Question: which of the 10 crystals of space group I4_1md reaches a formation energy of −0.74 eV/atom, within 0.07 eV/atom? It is answered by calculating one candidate at a time with PBE in SIESTA 5.4.2. For all candidates, the mean atomic mass is given below:

| candidate | mean atomic mass (u) |
|---|---|
| LaAlGe | 80 |
| LaInAs | 110 |
| ZrNbCN | 53 |
| NaBiSO | 70 |
| VCrO4 | 28 |
| TiTaO4 | 49 |
| LaInSb | 125 |
| NbP | 62 |
| NbAs | 84 |
| WMoB2 | 75 |

Guide for the choice: in earlier results for crystals of space group I4_1md, the formation energy is mostly higher where the mean atomic mass is higher.

1. The search begins with VCrO4, which gives −2.21 eV/atom.
2. Below the target: a higher mean atomic mass is needed, and LaAlGe, at 80 u, gives −0.71 eV/atom.

Match found. The search is complete after two runs.